To locate the pressure that brings the mean nearest-neighbour distance of Ag2Ge2O3 (R-3m) to 2.0776 Å (tolerance 0.0020 Å), we carried out a series of PET-OMAD-S calculations with UPET. Calculations are available only at the following settings: 0, 1.5, 3, 4.5 and 6 GPa.

The first run, at 0 GPa, gives 2.0868 Å. Because pressure usually brings the atoms closer together, a value that is too high indicates on which side the target lies. The next run was therefore made at 3 GPa and yielded 2.0690 Å. The straight line through the last two points meets the target at roughly 1.6 GPa. We therefore ran 1.5 GPa, the nearest available setting, and obtained 2.0773 Å. With the target of 2.0776 Å reproduced within the tolerance, the search is complete.